Calculations with PBEsol in SIESTA were used to find the pressure at which Ti3WO8 (P2/m) has a density of 6.01 g/cm³, within 0.01 g/cm³. Runs can be performed at 0, 2.5, 5 and 7.5 GPa, and at no other setting.

We started at 0 GPa and obtained 5.95 g/cm³.

So far the result is too low. It is known that pressure raises the density. The search therefore moves to 2.5 GPa. There the value is 6.02 g/cm³. This lies within the tolerance of the target value. No further runs are needed.